**The band gap of crystals of space group P2/m and the search for a target value**

In this section I try to find which of 11 crystals of space group P2/m has a band gap of 0.57 eV to within 0.07 eV, calculating the band gap of one candidate after another with RPBE in GPAW 26.7.0. For the structures, I used geometries that had been relaxed earlier with PBEsol. For each candidate, the mean atomic mass is already known, as shown in the table below.

| candidate | mean atomic mass (u) |
|---|---|
| SiGe2SnO8 | 35.00 |
| Mg4GaCuO6 | 27.21 |
| HfNb3 | 114.30 |
| FeSeS | 55.63 |
| ReWMoO9 | 50.83 |
| ZrSi3O8 | 25.29 |
| NiSbTe4 | 115.14 |
| TiSi3O8 | 21.68 |
| WGe4SnO8 | 51.50 |
| ZrWGe4O8 | 49.54 |
| HfSi3O8 | 32.56 |

For crystals of space group P2/m, earlier results indicate that a higher mean atomic mass usually goes together with a smaller band gap. This helped in deciding which candidate to try. The first calculation was done for ReWMoO9, and the result is 0.00 eV. The value is below the target, so the search moves to a candidate with a lower mean atomic mass. This is Mg4GaCuO6, whose mean atomic mass is 27.21 u, and it gives 0.54 eV. This is close enough to the target of 0.57 eV, so this crystal is the one that was sought, found after two runs.